The task is to find the biaxial strain in the (0001) plane at which In4AsP3 (R3m) has a volume per atom of 27.2 Å³, within 0.1 Å³. Calculations with GFN1-xTB, run in tblite, provide the answer. The available runs cover -2, -1, 0, +1 and +2 % and nothing in between.

The search opens at 0 %, where the result is 26.9 Å³.

The value so far is too low. Since stretching a crystal usually gives it more volume, the next setting to try is +2 %, which gives 27.6 Å³.

A straight line through the last two runs reaches the target at about +0.9 %. The nearest available setting is +1 %, which gives 27.2 Å³.

This result falls inside the tolerance, and the search stops here.